We look for an effective electron mass of 0.073 mₑ, within 0.010 mₑ, among 11 crystals that contain zinc. Each candidate gets its own PBEsol calculation in VASP.

Below are the candidates with their band gap, taken from earlier calculations.

| candidate | band gap (eV) |
|---|---|
| MgZn3Cd4Te5Se3 (Pm) | 0.63 |
| Zn3TeN4 (Pmn2_1) | 0.37 |
| CaZn5O6 (R3) | 1.13 |
| ZnBeS2 (P6_3mc) | 2.71 |
| MgZnCd2Te2S2 (P1) | 1.20 |
| Mg3ZnGe2O8 (P-3m1) | 2.80 |
| ZnBe2Cd3Se6 (P1) | 1.26 |
| Zn4Te3S (Cc) | 0.87 |
| ZnAu2SiS4 (I-4) | 0.60 |
| YZnGaO4 (R3m) | 2.29 |
| Zn2SiGeAs4 (Pc) | 0.56 |

For crystals that contain zinc, band gap and effective electron mass mostly rise together in earlier results. A larger band gap thus points to a larger effective electron mass. This rule is limited to crystals that contain zinc.

The first candidate is ZnAu2SiS4. Its effective electron mass comes out at 0.115 mₑ. The result is above the target, so we pick a crystal with a smaller band gap. This is Zn3TeN4, with 0.37 eV. It yields 0.065 mₑ. This crystal is the one we were looking for. The search ends after two runs.